Selecting crystals of space group P3m1 that contain selenium by c-axis lattice thermal conductivity at 300 K

For 13 crystals of space group P3m1 that contain selenium, the question is which one has a c-axis lattice thermal conductivity at 300 K of 3.15 W/(m K) within 0.40 W/(m K). Runs use PET-OMat-S with UPET 0.3.1, one crystal at a time.

Known Debye temperature of the candidates, from earlier calculations:

```
candidate    elastic Debye temperature (K)
ZnCd5Te4Se2                          171.6
Zn2Cd2Te3Se                          180.3
Zn2BeSeS2                            362.3
ZnCd3Te2Se2                          181.7
Mg2SeS                               284.6
Cd3HgTe2Se2                          159.4
MgZn2SeS2                            306.1
MgCd5Te4Se2                          166.2
Zn5HgSe2S4                           275.8
BeCd5Te4Se2                          175.8
Zn5CdSe2S4                           292.2
MgCd3Te2Se2                          175.1
MgZnSe2                              249.5
```

Within crystals of space group P3m1 that contain selenium, earlier data link a higher Debye temperature with a higher c-axis lattice thermal conductivity at 300 K in most cases. This guides the choice, and the rule is not applied beyond crystals of space group P3m1 that contain selenium.

Starting with Mg2SeS, the calculated c-axis lattice thermal conductivity at 300 K is 13.01 W/(m K). This is too high, so a crystal with a lower Debye temperature is next: Cd3HgTe2Se2, with 159.4 K. It gives 1.01 W/(m K). Linear estimate: a Debye temperature of about 181.7 K. The nearest remaining candidate, ZnCd3Te2Se2 (181.7 K), gives 4.40 W/(m K). The last two results, joined by a straight line, point to a Debye temperature of about 173.5 K. Of the remaining crystals, MgCd3Te2Se2 (175.1 K) is nearest, with 3.82 W/(m K). Too high: the search moves to a lower Debye temperature, choosing MgCd5Te4Se2 (166.2 K). The result is 2.97 W/(m K). The value lies within the tolerance, so this crystal is the answer to the search.